### Finding the biaxial strain in the (001) plane at which Sr2TiNbO6 (P4/mmm) reaches a wanted volume per atom

At which biaxial strain in the (001) plane does the volume per atom of Sr2TiNbO6 (P4/mmm) reach 12.56 Å³, within 0.03 Å³? We answer this with RPBE calculations in SIESTA. Runs can be performed at -3, -2, -1 and 0 %, but not at any intermediate setting.

Starting at -2 %, we obtain 12.74 Å³. Because stretching a crystal usually gives it more volume, a value that is too high points toward -3 %. That run gives 12.56 Å³. The result falls within the tolerance, and no further runs are needed.